Calculations with PBEsol, run in Quantum ESPRESSO, are used to locate the biaxial strain in the (0001) plane at which the in-plane stress of Be (hcp) comes to −5.762 GPa, with a tolerance of 0.600 GPa. Calculations are available at -1.6, -0.8, +0.8 and +1.6 % and at no other settings.

The first run, at +0.8 %, gives 2.668 GPa. So far the result is too high. It is known that more stretching needs more tensile stress, and this points the search toward −1.6 %. The value there is −5.998 GPa. Here the result agrees with the target of −5.762 GPa to within the tolerance, and the search closes after two runs.